**Finding the pressure at which AlCo (CsCl type) reaches a wanted Fermi velocity**

For AlCo (CsCl type), we ask which pressure gives a Fermi velocity of 2.988 ×10⁵ m/s, with a tolerance of 0.008 ×10⁵ m/s, and answer it with r2SCAN runs in GPAW 26.7.0. Runs can be performed at 0, 3, 6 and 9 GPa, but not at any intermediate setting.

The first calculation, at 0 GPa, yields 2.936 ×10⁵ m/s.

Starting from an extreme setting, the first result came out too low. This leaves the settings on one side only, and the next run, with 3 GPa, yields 2.991 ×10⁵ m/s.

This lies within the tolerance, which completes the search.